Target: a density of 7.727 g/cm³, within 0.010 g/cm³, for TaSiC2 (P3m1). Setting varied: biaxial strain in the (0001) plane. Method: PBE in GPAW. Only the settings 0, +0.75, +1.5 and +2.25 % can be computed.

The search starts at 0 %, which gives 7.806 g/cm³.

So far the result is too high. Because stretching a crystal usually lowers its density, the search moves to +1.5 %. The result there is 7.646 g/cm³.

A straight line through the last two runs reaches the target at about +0.74 %. The nearest available setting, +0.75 %, gives 7.725 g/cm³.

The result lies close enough to 7.727 g/cm³, within the tolerance, and the search is complete.